Matching a target maximum zone-centre phonon frequency without LO shift within a set of crystals of space group I4/mmm that contain oxygen

Here the search is over 11 crystals of space group I4/mmm that contain oxygen for a maximum zone-centre phonon frequency without LO shift of 525.9 cm⁻¹, allowing 20.0 cm⁻¹. The calculations are done one at a time with PBEsol in the unnamed code.

The table below lists the volume per atom of each candidate, as known from earlier calculations.

| candidate | volume per atom (Å³) |
|---|---|
| Bi2SeO2 | 18.2 |
| VPb2O4 | 13.3 |
| Mo2Pb3O7 | 13.6 |
| La2Ag2Si3O10 | 10.9 |
| Zn3Sn2As2O2 | 16.5 |
| Ba2Zn3As2O2 | 18.6 |
| Ba8As4H2O | 29.7 |
| Ba2HfO4 | 16.4 |
| K2La2Si3O10 | 11.4 |
| Hf2Pb3O7 | 14.7 |
| Zn2Sn3O5 | 15.3 |

In crystals of space group I4/mmm that contain oxygen, the volume per atom and maximum zone-centre phonon frequency without LO shift have tended to move in opposite directions in earlier results: a larger volume per atom mostly means a lower maximum zone-centre phonon frequency without LO shift. That guides the search.

The first candidate is Zn3Sn2As2O2, with a maximum zone-centre phonon frequency without LO shift of 483.9 cm⁻¹. Too low, so the next choice is Zn2Sn3O5, whose volume per atom is smaller at 15.3 Å³. The result is 557.6 cm⁻¹. From a straight line through the two most recent results, the target should sit at a volume per atom of about 15.8 Å³. The best match left is Ba2HfO4 at 16.4 Å³, giving 540.7 cm⁻¹. That is within tolerance, so this crystal is the answer to the search.